## CdS (wurtzite): adjusting share of Cd replaced by Zn to reach a given density

For CdS (wurtzite) I look for the share of Cd replaced by Zn that brings the density to 4.211 g/cm³ within 0.030 g/cm³. The runs are SevenNet-0 calculations done in SevenNet. For this question I am restricted to runs at 0, 16.7, 66.7, 83.3 and 100 %.

At 16.7 % the result is 4.506 g/cm³.
That is too high, and one run does not show which way to go, so I make a second run at 66.7 %. It gives 4.261 g/cm³.
From the last two runs, a straight line points to about 77 %. At 83.3 %, the nearest available setting, the result is 4.136 g/cm³.
Since the settings 66.7 % and 83.3 % are adjacent and bracket 4.211 g/cm³ without either coming within the tolerance, no setting satisfies the target. I take 66.7 %, with 4.261 g/cm³, as the closest result. Linear interpolation between the two suggests about 73 %.